For Ru4Si3Ge (R3), the task is to tune the strain along [1-100] under uniaxial stress until the volume per atom is 13.07 Å³, within 0.01 Å³. Each setting is calculated with PBEsol in VASP. The setup allows runs at -2.4, -1.2, 0, +1.2 and +2.4 % only, and nothing in between.

The search begins at 0 %, with a result of 13.20 Å³. Our current value was too high. Physics helps here: stretching a crystal usually gives it more volume. That fixes the side of the next setting, −1.2 %, and the run there gave 13.14 Å³.

The last two runs define a straight line that crosses the target at about −2.6 %. At −2.4 %, the closest setting we can use, the result is 13.07 Å³. This result is inside the tolerance, so the search is complete.